**Adjusting biaxial strain in the (0001) plane to reach a target mean nearest-neighbour distance in AlCuTe2 (P3m1)**

For AlCuTe2 (P3m1), the biaxial strain in the (0001) plane is varied until the mean nearest-neighbour distance comes to 2.5267 Å within 0.0020 Å, with each run calculated by AM05 in VASP. Runs are possible only at the following settings: -3, -2, -1 and 0 %.

A first run at 0 % comes out at 2.5586 Å. At present the value is too high. Physics tells us that stretching a crystal usually moves its atoms apart, so −2 % comes next. Its result is 2.5373 Å. The linear estimate through the last two points is about −3.0 %. At −3 %, the nearest setting available, the result is 2.5277 Å. That is close enough to 2.5267 Å, and the search stops after three runs.